Calculations with PBE, performed in FLEUR, are used to locate the biaxial strain in the (0001) plane at which Al3AsP2 (P3m1) has a minimum direct gap of 2.03 eV, within 0.02 eV. Within this study, a crystal can be computed at 0, +0.8, +1.6 and +2.4 % only.

A first calculation at 0 % yields 2.33 eV.

Since the first run already used an extreme setting and its result came out too high, there was no choice about the direction of the next step. That step was +0.8 %, with a result of 2.24 eV.

A straight line through the previous two results meets the target at approximately +2.67 %. Running at the nearest available setting, +2.4 %, gives 2.02 eV.

This meets the target within the tolerance, and three runs were needed in all.